### The biaxial strain in the (0001) plane at which AlGaO3 (R32) reaches a target band gap

We determine the biaxial strain in the (0001) plane at which AlGaO3 (R32) has a band gap of 5.833 eV. The tolerance is 0.040 eV. Calculations use HSE06@PBE as implemented in GPAW 26.7.0. The crystal structures were relaxed beforehand with PBEsol. Calculations are available only at -2, -1, 0, +1 and +2 %.

The first run, at -1 %, gives 6.042 eV. This value is too high. One run does not show the direction, so we try +1 %. It gives 5.614 eV. A straight line through the last two runs reaches the target near 0.0 %. The nearest available setting is 0 %. It gives 5.837 eV. It matches 5.833 eV within the tolerance. The search ends after three runs.